For ZrHfCrN3 (P3m1), we seek the strain along [1-100] under uniaxial stress at which the mean nearest-neighbour distance equals 2.1565 Å within 0.0001 Å, using PBEsol calculations in VASP 6.6.1. For reference, the available settings are -0.75, 0, +0.75 and +1.5 %, and no others.

At 0 %, the first calculation yields 2.1559 Å.
It is known that stretching a crystal usually moves its atoms apart. With the current value too low, the next setting to try is +1.5 %, which yields 2.1566 Å.
That is close enough to the target of 2.1565 Å, and the search stops here.
For reference, interpolating the results gives about +1.286 % as the setting for exactly 2.1565 Å.